Goal: find the strain along [100] under uniaxial stress that brings the transverse strain of Al2CuAg (P4mm) to 0.51 %, give or take 0.10 %. Method: PET-OMat-S, code: UPET. Calculations can be done at -3, -1.5, +1.5 and +3 %, and at no other setting.

At +1.5 % the result is -0.50 %. The value so far is too low. Since a crystal that is stretched in one direction usually shrinks across it, the next setting to try is -3 %, which gives 1.03 %.

Fitting a straight line to the last two runs gives an estimate of about -1.5 %. We take -1.5 %, as close as we can get, and obtain 0.53 %. This is close enough to the target of 0.51 %, and the search stops after three runs.